**On the biaxial strain in the (001) plane required for a given minimum direct gap of MgAlInO4 (Imma)**

This section seeks the biaxial strain in the (001) plane that brings the minimum direct gap of MgAlInO4 (Imma) to 3.52 eV within 0.01 eV, using a series of r2SCAN calculations in GPAW. The set of settings at which calculations were possible is limited to -2.25, -1.5, -0.75 and 0 %.

The first calculation, at -0.75 %, gives 3.46 eV. The result falls short of the target, but one run alone does not show which way to move. A second run at 0 % gives 3.39 eV. On a linear estimate from the last two points, the target should be reached at roughly -1.39 %. At -1.5 %, the nearest setting available, the calculation gives 3.53 eV. The target is thus reached within the tolerance, and the search ends here.